The strain along [100] under uniaxial stress at which NiGe (Pnma) reaches a given mean nearest-neighbour distance

This part of the data set asks at which strain along [100] under uniaxial stress the mean nearest-neighbour distance of NiGe (Pnma) reaches 2.327 Å, within 0.001 Å. The answer comes from calculations with PBEsol in Quantum ESPRESSO. The data set contains runs for -1.6, -0.8, 0, +0.8 and +1.6 %, and for no other settings.

The first setting tried is 0 %, and the result is 2.322 Å.

We know that stretching a crystal usually moves its atoms apart. With the value so far too low, the next run is placed at +0.8 %. It gives 2.325 Å.

Following a straight line through the two most recent runs, the target would be met at roughly +1.33 %. At +1.6 %, the nearest setting, the result is 2.328 Å.

This meets the target of 2.327 Å within the tolerance. The search took three runs in total.